For GaInP2 (P3m1), the goal is a volume per atom of 22.6 Å³ within 0.1 Å³, and the biaxial strain in the (0001) plane that gives it is sought through PET-OMAD-S calculations in UPET. Only the settings -4.5, -3, -1.5 and 0 % were available for the runs.

The first run, at −3 %, gives 21.7 Å³. So far the result is too low, and because stretching a crystal usually gives it more volume, the search moves to −1.5 %. There the calculation gives 22.2 Å³. From a linear estimate through the last two runs, the target lies near −0.3 %, so the next run is at 0 %, the closest setting available. It gives 22.8 Å³. The search ends without a match. Settings −1.5 % and 0 % are neighbours and their results bracket 22.6 Å³, yet both fall outside the tolerance. Of the two, 0 % comes closest at 22.8 Å³. Linear interpolation puts the target at about −0.5 %.